The question is which of 10 films with (11-20) faces reaches an ionisation energy of 4.89 eV, with a tolerance of 0.05 eV. PBEsol calculations in GPAW test one candidate at a time. The crystal structures were relaxed beforehand with PBE. Earlier calculations give the band gap of each candidate, as listed below.

| candidate | crystal structure | film | band gap (eV) |
|---|---|---|---|
| GaAl3N4(11-20) | P3m1 | 6.3 Å | 2.448 |
| SrIn2SbP(11-20) | P6_3mc | 8.8 Å | 0.240 |
| Al3In2N5(11-20) | – | 8 Å, In at the surface | 0.906 |
| Zn3TeSeS(11-20) | P3m1 | 8.2 Å | 1.790 |
| Ga2BiP(11-20) | R3m | 8.4 Å | 0.658 |
| GaInSb2(11-20) | R3m | 9.1 Å | 0.614 |
| AlInP2(11-20) | R3m | 4.0 Å | 2.022 |
| AlB2P3(11-20) | P3m1 | 3.4 Å | 1.473 |
| GeSnTeSe(11-20) | R3m | 19.1 Å | 0.477 |
| In2AsP(11-20) | R3m | 8.6 Å | 0.962 |

Among films with (11-20) faces, a larger band gap mostly goes with a higher ionisation energy, according to earlier results. The choice of candidate follows this. The first calculation, for Ga2BiP(11-20), gives 4.55 eV. Since the value is too low, In2AsP(11-20) follows, with its larger band gap of 0.962 eV. The result is 5.10 eV. By a straight line through the last two results, the target lies at a band gap of roughly 0.846 eV. Next is Al3In2N5(11-20) (0.906 eV), with a result of 5.01 eV. After three runs, the search ends without a match. The results and the search rule point to a band gap between 0.658 eV and 0.906 eV, and none of the remaining untried candidates lies in that range. The closest was Al3In2N5(11-20), with 5.01 eV.